Calculations with PBEsol in the unnamed plane-wave code seek the biaxial strain in the plane normal to [111] at which the pressure of HgF2 (fluorite) equals 0.68 GPa, within 0.07 GPa. Calculations are available only at -2.5, -1.67, -1.25, -0.42, +0.42, +0.83, +2.08 and +2.5 %.

A first calculation at +2.08 % yields -0.28 GPa. The last result was too low. In general, stretching a crystal lowers the pressure in it. This led to -1.25 % as the next setting, with a result of 0.38 GPa.

The last two runs define a straight line. It meets the target at about -2.76 %. The next run is at -2.5 %, the nearest setting. The result is 0.89 GPa. A linear estimate from the last two runs puts the target near -1.99 %. The closest setting is -1.67 %, which gives 0.53 GPa. The search ended without a suitable setting. The settings -2.5 % and -1.67 % are neighbours, and the target lies between their results. Neither result is within the tolerance. The closest is -1.67 %, with 0.53 GPa. Linear interpolation places the target of 0.68 GPa at about -2.02 %.